Finding the biaxial strain in the (001) plane that gives Mn2AsCl (P4mm) a chosen maximum atomic spin moment

At which biaxial strain in the (001) plane does the maximum atomic spin moment of Mn2AsCl (P4mm) reach 3.39 μB, within 0.01 μB? Calculations with rev-vdW-DF2 in VASP 6.6.1 answer this. Calculations are available only at the following settings: -1.2, 0, +1.2 and +2.4 %.

Our starting point is 0 %, which gives 3.45 μB. Too high, then. One result alone does not show the direction, so the next run is at +1.2 %. The result is 3.52 μB.

A straight line through the last two runs reaches the target at about −1.0 %. The nearest available setting is −1.2 %, which gives 3.39 μB. The search therefore ends after three runs, since the result is within the tolerance.

To summarize, the table that follows gives each run in turn, in the order in which they were made.

| strain (%) | max. spin moment of an atom (μB) |
|---|---|
| 0 | 3.45 |
| 1.2 | 3.52 |
| −1.2 | 3.39 |